# The lattice parameter a of Nb5CN4 (R-3m) as a function of pressure

For Nb5CN4 (R-3m), the lattice parameter a depends on the pressure. We look for the setting that gives 3.097 Å, within 0.002 Å, using PBEsol in VASP. Not every setting can be computed. The runs are limited to 0, 3, 6 and 9 GPa.

We start at 0 GPa. The result is 3.110 Å. Here the result is too high. Since pressure usually shortens the lattice parameters, we can tell where to look rather than guess. The next run uses 3 GPa, and it yields 3.101 Å. The last step went the right way but not far enough. The next run goes further, to 9 GPa, and gives 3.083 Å. The runs at 3 GPa and 9 GPa bracket the target. A run at 6 GPa, which lies between them, gives 3.091 Å. No setting gives a result within the tolerance. The target, 3.097 Å, lies between the results for the neighbours 3 GPa and 6 GPa. The closer of these is 3 GPa, at 3.101 Å. If we interpolate linearly, the target would be reached at about 4.2 GPa.